# Searching over strain along [110] under uniaxial stress for a target density in MnCoNi6 (P4/mmm)

Here we search for one setting. What strain along [110] under uniaxial stress brings the density of MnCoNi6 (P4/mmm) to 8.76 g/cm³? We accept any result within 0.01 g/cm³. The runs use LAMMPS with MEAM. The answer must come from the settings we can actually run. Those are -3, -2, -1 and 0 %, and only those.

We start at 0 %. The result is 8.69 g/cm³. So far the value is too low. Since stretching a crystal usually lowers its density, the search moves to -2 %. That run gives 8.76 g/cm³. This is close enough. At -2 % we get 8.76 g/cm³, which meets the target. We needed two runs.